# Exercise: choosing among crystals of space group Cm that contain arsenic by shear modulus

Among 13 crystals of space group Cm that contain arsenic, we seek a shear modulus of 28.6 GPa, within 0.8 GPa. Each trial is one SevenNet-0 calculation in SevenNet.

Below, mean nearest-neighbour distance for each candidate, taken from earlier calculations.

```
candidate      mean nearest-neighbour distance (Å)
In3SbAs2                                     2.714
Al3Ga2As2P3                                  2.399
Ga3InSb2AsP                                  2.516
TaNbAs2P2                                    2.541
Al3In3Sb4As2                                 2.646
Be4SiGe3As4P4                                2.239
Al3In3SbAs4P                                 2.504
Al2Ga3InAs2N4                                2.050
GaIn5As5P                                    2.563
In6Sb2AsP3                                   2.634
Al4AsP3                                      2.390
In6As5P                                      2.633
AlGa2As3                                     2.482
```

Guide: in earlier results for crystals of space group Cm that contain arsenic, the shear modulus is mostly lower where the mean nearest-neighbour distance is larger. The search begins with Ga3InSb2AsP, giving 18.0 GPa. This is too low, so a crystal with a smaller mean nearest-neighbour distance comes next: Be4SiGe3As4P4, with a mean nearest-neighbour distance of 2.239 Å. It gives 23.1 GPa. Since the value is too low, Al2Ga3InAs2N4 follows, its mean nearest-neighbour distance being smaller at 2.050 Å. It yields 28.8 GPa. The search ends here: this crystal is the one sought, after three runs.